### Screening of crystals that contain carbon by band gap

Which of 11 crystals that contain carbon has a band gap of 0.706 eV, within 0.100 eV? The band gap is calculated with TASK in VASP 6.6.1, one candidate at a time. Relaxation of the structures had been done with r2SCAN in advance. Known mean atomic masses of the candidates:

| candidate | structure | mean atomic mass (u) |
|---|---|---|
| Ta3VC4 | Pm-3m | 80.2 |
| Si5C | P3m1 | 25.4 |
| YScC3N6 | Cm | 23.1 |
| V2GaC | P6_3/mmc | 45.9 |
| Ti3SiC2 | P6_3/mmc | 32.6 |
| Ca2C | antifluorite | 30.7 |
| Mg2C | antifluorite | 20.2 |
| Nb4MoCN4 | P3m1 | 53.6 |
| LuScC3N6 | Cm | 30.9 |
| Al4C3 | R-3m | 20.6 |
| ScAl2CNO | R-3m | 23.5 |

The selection was guided by earlier results for crystals that contain carbon, according to which those with a higher mean atomic mass mostly have a smaller band gap.

1. Si5C is calculated first: 0.000 eV.
2. This is too low, so a crystal with a lower mean atomic mass is taken next: Mg2C, with 20.2 u. It gives 1.349 eV.
3. By the linear estimate, the mean atomic mass should be about 22.7 u. Nearest among the remaining crystals: YScC3N6, 23.1 u, giving 3.144 eV.
4. YScC3N6 does not follow the rule of thumb: its result moved away from the target. Factors besides the mean atomic mass matter. Search continued. Since the result is too high, ScAl2CNO follows, its mean atomic mass being higher at 23.5 u. It gives 0.768 eV.

This crystal is the one sought, and the search ends here.